**Looking among crystals with the Heusler structure that contain tin for one with a given Fermi velocity**

The question is which of 12 crystals with the Heusler structure that contain tin has a Fermi velocity of 9.498 ×10⁵ m/s, within 0.300 ×10⁵ m/s. The Fermi velocity is calculated with PBE in SIESTA 5.4.2, one candidate at a time.

For each candidate, the volume per atom is available from earlier calculations:

<table>
<tr><th>candidate</th><th>volume per atom (Å³)</th></tr>
<tr><td>Li2LaSn</td><td>22.0</td></tr>
<tr><td>Cu2AuSn</td><td>16.5</td></tr>
<tr><td>Li2CdSn</td><td>18.8</td></tr>
<tr><td>VCo2Sn</td><td>13.6</td></tr>
<tr><td>Ni2CuSn</td><td>13.6</td></tr>
<tr><td>Ni2PdSn</td><td>14.3</td></tr>
<tr><td>CuAg2Sn</td><td>18.3</td></tr>
<tr><td>Ni2AgSn</td><td>14.8</td></tr>
<tr><td>Ag2PdSn</td><td>18.6</td></tr>
<tr><td>LiAg2Sn</td><td>18.8</td></tr>
<tr><td>AuPt2Sn</td><td>17.8</td></tr>
<tr><td>LiNi2Sn</td><td>13.8</td></tr>
</table>

Among crystals with the Heusler structure that contain tin, a larger volume per atom mostly goes with a higher Fermi velocity, at least in earlier results. That is a useful guide here.

Starting with AuPt2Sn, the result is 8.623 ×10⁵ m/s. With the last result too low, Ag2PdSn follows (volume per atom 18.6 Å³, which is larger), and it gives 9.119 ×10⁵ m/s. That is too low, so a crystal with a larger volume per atom comes next: Li2CdSn, whose volume per atom is 18.8 Å³. It gives 9.535 ×10⁵ m/s. Li2CdSn meets the target with 9.535 ×10⁵ m/s, after three runs.